Search over biaxial strain in the (010) plane for a chosen density in Ga2InAs3 (Imm2)

Search over the biaxial strain in the (010) plane for Ga2InAs3 (Imm2), target density 5.10 g/cm³, tolerance 0.01 g/cm³. Method MACE-MPA-0, program MACE 0.3.16. Settings that can be run are limited to -0.5, 0, +0.5 and +1 %.

Starting at 0 %, the result is 5.16 g/cm³. So far the value is too high. The next run uses +0.5 %, chosen because stretching a crystal usually lowers its density. It gives 5.13 g/cm³. Straight-line estimate: +1.00 %. Next run at the nearest available setting, +1 %. Result 5.09 g/cm³. The target was 5.10 g/cm³, and this result is within tolerance. Done.